The aim is to find the pressure at which ZrTaCu2 (P4mm) has a lattice parameter a of 4.418 Å, within 0.003 Å. The runs were made with PBEsol in VASP 6.6.1. The choice is limited to 0, 2, 4 and 6 GPa, since these are the only settings at which runs can be made.

Starting at 0 GPa, the calculation gives 4.454 Å.

Here the value is too high, and pressure usually shortens the lattice parameters. This points to 2 GPa as the next setting, which yields 4.435 Å.

Drawing a straight line through the two latest points puts the target at roughly 3.8 GPa. At 4 GPa, the nearest available setting, the result is 4.417 Å.

This is close enough to the target to fall within the tolerance, and the search finishes with three runs.

Below, the same runs are summarized in a single table, ordered as they were carried out.

```
pressure (GPa)  a (Å)
0               4.454
2               4.435
4               4.417
```